Which of 11 crystals that contain gold has a band gap of 1.9 eV, within 0.1 eV? We calculate the band gap for one candidate at a time with HSEsol in the unnamed code. Before the calculations, each structure was relaxed using PBE.

The following table gives the known mean atomic mass for each candidate.

| candidate | mean atomic mass (u) |
|---|---|
| Rb2LiAu3 (P-3m1) | 128.13 |
| InAuSb2 (R3m) | 138.83 |
| NbAu3SeS3 (R3m) | 107.37 |
| Au2BiSbSe4 (Cc) | 130.07 |
| NbAu3Se3S (R3m) | 119.10 |
| Li4AgAuF10 (Amm2) | 32.66 |
| RbAu (CsCl type) | 141.22 |
| NbAu3Se2S2 (Cmm2) | 113.23 |
| Au2BiSbS4 (Cc) | 106.61 |
| Na12CuAgAu2O8 (Amm2) | 40.38 |
| NbAu3Se4 (P-43m) | 124.96 |

Earlier results for crystals that contain gold show that those with a higher mean atomic mass mostly have a smaller band gap. This guides the choice of the next candidate.

For NbAu3SeS3, the first candidate, the calculation gives 1.3 eV. We need a higher value and therefore a lower mean atomic mass. The next candidate, Na12CuAgAu2O8 (40.38 u), yields 2.9 eV. The value is too high. Au2BiSbS4, with a higher mean atomic mass of 106.61 u, comes next and gives 1.9 eV. The calculation for Au2BiSbS4 gives 1.9 eV, which meets the target. In total the search needed three runs.